Finding a crystal with a specified effective electron mass among crystals that contain silicon

Which of 13 crystals that contain silicon reaches an effective electron mass of 0.492 mₑ, within 0.020 mₑ? We answer by computing candidates in turn with LDA in VASP. For each candidate, the minimum direct gap is known from previous calculations. These values are shown below.

\begin{tabular}{lrr}
\hline
candidate & structure & minimum direct gap (eV) \\
\hline
Li2MgSiSe3S & Cm & 2.53 \\
HfSiGeSnO8 & P-1 & 2.32 \\
Si5GeN8 & Pm & 4.22 \\
Zn2SiO4 & I-42m & 3.25 \\
SnSiO4 & I-4m2 & 2.88 \\
TaAlSi2O8 & I-4m2 & 4.38 \\
ZrSiGeO6 & P2 & 4.59 \\
Sc2Cd3SiO8 & Cm & 1.26 \\
ZnSiN2 & R3m & 0.89 \\
Mg2SiO4 & P-3m1 & 4.90 \\
Y2Si3O9 & P6\_3/mcm & 4.75 \\
SiGe3O8 & C2 & 3.50 \\
MgSiAs2 & Pna2\_1 & 1.53 \\
\hline
\end{tabular}

The choice of candidates follows a trend in earlier results for crystals that contain silicon. There, a larger minimum direct gap mostly comes with a larger effective electron mass.

The search begins with Sc2Cd3SiO8. Its effective electron mass is 0.301 mₑ.

Since the value is below the target, we try HfSiGeSnO8, with a larger minimum direct gap of 2.32 eV. This gives 0.373 mₑ.

The last two results define a straight line. It meets the target at a minimum direct gap of roughly 4.07 eV. We take Si5GeN8 (4.22 eV), the nearest candidate left, and obtain 0.496 mₑ.

The target, 0.492 mₑ, is thus met by this crystal. In total the search took three runs.